I searched 11 crystals of four elements for a minimum direct gap of 0.41 eV, with a tolerance of 0.08 eV, calculating one candidate at a time with PBE+D3(BJ) in VASP. Earlier calculations give the formation energy of each candidate, listed in the table below.

```
candidate    structure  formation energy (eV/atom)
Cu2BiSbO4       P2_1/m                       -0.76
Bi2Sb2Te3S3        R3m                       -0.31
Mo4Te2Se3S3       P3m1                       -0.66
Zr2Hf2SnS10      P-3m1                       -1.45
InB5Sb3N3           C2                        0.23
ZrHf2Se3S3        P3m1                       -1.51
AlGa2InS4         P3m1                       -0.72
ScVAs2Cl2           Pm                       -0.86
MgPbI2Br2         Pmm2                       -1.12
LiBiH4O4          P2/m                       -1.21
Mg3Bi2S2Cl8       C2/m                       -1.28
```

In earlier results for crystals of four elements, the ones with a higher formation energy mostly had a smaller minimum direct gap, which is what I used here.

The first run, on LiBiH4O4, gives 2.66 eV. This is too high, so a crystal with a higher formation energy is next: Bi2Sb2Te3S3, with -0.31 eV/atom. It gives 0.42 eV. So this crystal is the answer, after two runs.